Which of 14 crystals of three elements has a band gap of 4.0 eV, within 0.2 eV? To answer this, we calculated the band gap of the candidates one at a time, with GLLB-SC in GPAW 26.7.0. The geometries entering these calculations come from an earlier relaxation with r2SCAN. The mean atomic mass of every candidate is already known and is listed in the table below.

| candidate | structure | mean atomic mass (u) |
|---|---|---|
| MgCdTe2 | P3m1 | 97.98 |
| GeSeS | I2_12_12_1 | 61.22 |
| ScAl3N4 | P3m1 | 22.74 |
| HfGe5N8 | R-3m | 46.69 |
| GaAlP2 | I-42d | 39.66 |
| ZrTiO4 | Pmmm | 33.85 |
| Tl3AsS3 | R3m | 112.03 |
| BeHgS2 | R3m | 68.43 |
| Pb3TeSe2 | Immm | 151.19 |
| AlGa3Sb4 | P3m1 | 90.40 |
| ZnSiN2 | R-3m | 30.37 |
| Al2InP3 | Pmm2 | 43.62 |
| YInN2 | P2_1/m | 57.94 |
| YScO3 | P2_1/m | 36.37 |

The selection was guided by the trend seen earlier for crystals of three elements, in which a higher mean atomic mass mostly comes with a smaller band gap. We began with Pb3TeSe2 and obtained a band gap of 1.0 eV. That was lower than wanted, so the search continued with AlGa3Sb4, which has a lower mean atomic mass at 90.40 u. Its result was 0.3 eV. Against our expectation, AlGa3Sb4 took us further from the target, which shows that the mean atomic mass is not the only factor involved. The search went on nonetheless. As that fell short of the target, ScAl3N4 followed, a crystal with a lower mean atomic mass (22.74 u), and it gave 5.3 eV. Drawing a straight line through the two most recent results points to a mean atomic mass of roughly 40.33 u. Among the candidates left, GaAlP2 lies closest, at 39.66 u, and its calculation returned 2.7 eV. The last two results, joined by a straight line, suggest a mean atomic mass of about 31.20 u. The nearest remaining candidate is ZnSiN2 (30.37 u), for which we found 4.0 eV. This is the crystal that was sought, so the search ended here after five runs.